At what pressure does the mean nearest-neighbour distance of TlAuPd2 (P4_2/mmc) reach 2.8367 Å, to within 0.0020 Å? We answer this with calculations using MACE-MPA-0 in MACE 0.3.16. We are restricted to the settings 0, 2, 4 and 6 GPa, since runs are possible at these and at no others.

We begin at 0 GPa and obtain 2.8519 Å.

It is known that pressure usually brings the atoms closer together. With the present result too high, that points us towards 2 GPa, and the calculation there gives 2.8367 Å. This is within the tolerance, so the search stops here.